Question: which biaxial strain in the (001) plane gives GaRu (CsCl type) a density of 10.775 g/cm³, to within 0.010 g/cm³? Runs with UPET at the PET-OMAD-S level settle it. No setting other than -1.5, -0.75, 0, +0.75 and +1.5 % can be run.

The run at +0.75 % comes first and gives 10.556 g/cm³. So far the result is too low, and stretching a crystal usually lowers its density. The search therefore moves to -0.75 %, with 10.701 g/cm³. A straight line through the last two runs reaches the target near -1.52 %. The nearest available setting, -1.5 %, gives 10.772 g/cm³. The target, 10.775 g/cm³, is met within tolerance, and the search ends.